Calculations with PBE in SIESTA 5.4.2 are performed on one candidate at a time to find which of 8 crystals of space group R-3m has an elastic constant C13 of 24.45 GPa, within 2.00 GPa.

Values of the volume per atom are available from earlier calculations for all candidates and are collected in the table below.

| candidate | volume per atom (Å³) |
|---|---|
| SrMgF4 | 13.7 |
| BaHgSe2 | 45.3 |
| SrMgS2 | 22.8 |
| Ti2Al3 | 17.0 |
| Na2Sn2O3 | 19.3 |
| YInN2 | 14.0 |
| Sc2Al2InN5 | 10.7 |
| BaHgO2 | 24.3 |

In earlier results for crystals of space group R-3m, crystals with a larger volume per atom were mostly found to have a lower elastic constant C13, and this was taken into account in choosing the next candidate. The search is begun with Sc2Al2InN5, giving 85.37 GPa. This result is too high, so a crystal with a larger volume per atom is taken next: BaHgSe2, with a volume per atom of 45.3 Å³. It gives 19.99 GPa. The result lies below the target. Accordingly, BaHgO2, whose volume per atom of 24.3 Å³ is smaller, is calculated next and gives 40.31 GPa. No further crystal was identified. From the results obtained so far and the rule used to guide the search, the desired crystal is expected to have a volume per atom between 24.3 Å³ and 45.3 Å³, yet none of the remaining candidates falls in this interval. The closest value was found for BaHgSe2, at 19.99 GPa.